The aim is to find the biaxial strain in the (0001) plane that gives GaBPN (P3m1) an elastic constant C33 of 415.30 GPa, to within 3.00 GPa. We run calculations with PBEsol in Quantum ESPRESSO to find it. The runs are limited to 0, +1.2, +2.4 and +3.6 %.

We start at +2.4 %. The result is 405.73 GPa.

This is below the target. We cannot yet tell which way to move. A second run at 0 % gives 440.47 GPa.

A straight line through the last two runs reaches the target at about +1.7 %. The nearest setting we can use is +1.2 %. It gives 422.87 GPa.

The search ends without a match. The target is 415.30 GPa. The results for +1.2 % and +2.4 % lie on either side of it, but neither is close enough. The best is +1.2 %, which gave 422.87 GPa. Linear interpolation puts the target at about +1.7 %.